### Finding a specified minimum direct gap among crystals of space group I-4m2

Which of 12 crystals of space group I-4m2 has a minimum direct gap of 1.294 eV, within 0.100 eV? We answer this by calculating one candidate at a time with WC in GPAW 26.7.0. We took the crystal structures from an earlier relaxation with r2SCAN. For every candidate, the mean atomic mass is known beforehand. It is given in the following table.

```
candidate   mean atomic mass (u)
Si5Ge                       35.5
ZnCd2SeS2                   72.2
Al2GaAs3                    58.1
Si5Sn                       43.2
Y2H2C                       38.4
Al2InSb3                    89.0
YNbSiGeO8                   34.2
Sc2GeTe4                    96.1
Hf2SiSnO8                   52.6
ScNbSiGeO8                  30.5
Al2GaSb3                    81.5
Al2GaP3                     36.1
```

For crystals of space group I-4m2, earlier results indicate that the minimum direct gap is mostly smaller when the mean atomic mass is higher. The next candidate is chosen with this in mind.

We begin with Hf2SiSnO8. Result: 3.493 eV. Since we are above the target, we move to a higher mean atomic mass. Sc2GeTe4, at 96.1 u, gives 0.191 eV. A straight line through the two latest points gives a mean atomic mass of about 81.6 u. The nearest candidate left is Al2GaSb3 (81.5 u), which gives 0.696 eV. From a linear estimate through the two most recent results, the target should lie at a mean atomic mass of about 64.2 u. The next candidate is Al2GaAs3, with 58.1 u, and it gives 1.225 eV. The search is complete: this is the crystal we were after, found after four runs.